Target lattice parameter c for K2SrH2Br2 (P4/mmm), varying the pressure

Target: a lattice parameter c of 9.2171 Å for K2SrH2Br2 (P4/mmm), within 0.0500 Å, to be reached by adjusting the pressure. Runs use PBE+D3 in SIESTA. Calculations are available at 0, 2, 4 and 8 GPa and at no other settings.

Starting at 0 GPa: 9.9664 Å.

Pressure usually shortens the lattice parameters. With the current value too high, that points to 2 GPa, which gives 9.4707 Å.

Right direction, but too short a step. Going further, to 4 GPa, gives 9.2061 Å.

The search ends with this run, as the result lies within the tolerance.

Table of these runs, chronological:

```
pressure (GPa)	c (Å)
0	9.9664
2	9.4707
4	9.2061
```